Which of 12 crystals that contain lead has a minimum direct gap of 2.53 eV, within 0.10 eV? I calculated the minimum direct gap for one candidate at a time, using HSE03 in VASP. The geometries come from a prior relaxation with r2SCAN. The candidates and their known mean atomic masses are as follows.

```
candidate   structure  mean atomic mass (u)
Pb3Te2S        I4/mmm                 151.5
Cu2PbO2          C2/c                  73.3
WPb3O6          Fm-3m                  90.1
Sc2PbB2Se7        R32                  72.6
ZnPbTeS           R3m                 108.1
ZrTi2Pb3O9     P4/mmm                  63.5
HfSnPb2O6        P4mm                  80.8
HfTiPb2O6       Fm-3m                  73.7
ZrSnPb2O6        P4mm                  72.0
PbTe        rock salt                 167.4
SrTi2PbO6      P4/mmm                  48.7
ZnPb3Se2S2         Cm                 113.6
```

In earlier results for crystals that contain lead, the minimum direct gap was mostly smaller where the mean atomic mass was higher. I took this as the guide for the search.

First candidate: Pb3Te2S, giving 0.61 eV. Too low. I moved to a lower mean atomic mass with WPb3O6 (90.1 u), which gives 1.10 eV. The value is too low, so a lower mean atomic mass is needed. SrTi2PbO6, at 48.7 u, gives 3.05 eV. A straight line through the last two results puts the target at a mean atomic mass of about 59.7 u. Of those left, ZrTi2Pb3O9 comes nearest (63.5 u), and it gives 2.60 eV. This crystal is the one being sought, so the search ends after four runs.